# Cs4GeSnCl12 (R-3m): share of Cl replaced by I required for a given lattice parameter c

Objective: a lattice parameter c of 40.3584 Å ± 0.1000 Å for Cs4GeSnCl12 (R-3m), reached by adjusting the share of Cl replaced by I. Method: r2SCAN, run in the unnamed plane-wave code. No settings other than 0, 8.3, 58.3, 91.7 and 100 % can be run.

At 58.3 %, the first calculation yields 39.1391 Å. The value falls short of the target. To establish which way to go, a run at 91.7 % follows. It gives 40.3241 Å. That meets the target of 40.3584 Å within the set tolerance, so no further runs are needed.